### GaIn4P5 (Imm2): adjusting the strain along [001] under uniaxial stress to match a given band gap

The task: find the strain along [001] under uniaxial stress at which GaIn4P5 (Imm2) has a band gap of 1.53 eV, give or take 0.01 eV. Each trial is a GLLB-SC calculation run in GPAW. Keep in mind that the geometries come from an earlier relaxation with PBEsol. The available settings are limited to -1.5, 0, +1.5 and +3 %.

Run one is at +3 % and yields 1.44 eV.

We began at one end of the range and got a value below the target. The search can only continue in one direction now. Trying +1.5 % gives 1.53 eV.

This is within the tolerance, so the search ends here.